Here I look among 11 crystals of space group P-3m1 for one with an elastic constant C33 of 37.85 GPa within 3.00 GPa, calculating each candidate in turn with PET-OMat-S+D3(BJ) in UPET. Earlier calculations give the volume per atom of each candidate, as listed below.

| candidate | volume per atom (Å³) |
|---|---|
| Bi3TeSe2 | 30.69 |
| Mg3Bi2 | 27.24 |
| ZrHf3Se8 | 24.29 |
| Mg3Sb2 | 25.25 |
| In2S3 | 22.29 |
| Mg3As2 | 20.51 |
| WSeS | 18.77 |
| Hf2P2S | 17.52 |
| In2SeS | 27.87 |
| Mg3P2 | 18.73 |
| Sc2Zn2S5 | 18.54 |

In earlier results for crystals of space group P-3m1, the elastic constant C33 is mostly lower when the volume per atom is larger. This tells me which candidate to try.

The first candidate is WSeS. Its elastic constant C33 is 62.84 GPa. The value is too high, so the next candidate is In2S3, with a larger volume per atom of 22.29 Å³. It yields 39.87 GPa. This crystal meets the requirement, and the search ends.